Goal: find, among 8 crystals of four elements, a crystal whose band gap is 0.912 eV within 0.060 eV. Calculations use PBEsol in FLEUR, one candidate at a time. For the structures, a prior PBE relaxation was used.

Below, each candidate with its mean atomic mass, which is known beforehand.

| candidate | structure | mean atomic mass (u) |
|---|---|---|
| BeCd2HgS4 | Pm | 70.3 |
| GaInAg9Bi | P3m1 | 113.7 |
| ZnHgTeSe | R3m | 118.1 |
| LiAgBrCl | P4/mmm | 57.5 |
| ScAlGaN3 | Imm2 | 30.6 |
| Y3Al3Ga2N8 | P3m1 | 37.4 |
| NaSr3BiO6 | R-3c | 53.7 |
| CdHgTeSe | Pmm2 | 129.9 |

Earlier results for crystals of four elements show that those with a higher mean atomic mass mostly have a smaller band gap. This guides the choice among the candidates.

1. A first calculation on ZnHgTeSe returns 0.000 eV.
2. With the value too low, BeCd2HgS4 comes next for its lower mean atomic mass of 70.3 u, and it gives 0.881 eV.

This is the crystal we were looking for, so the search stops here.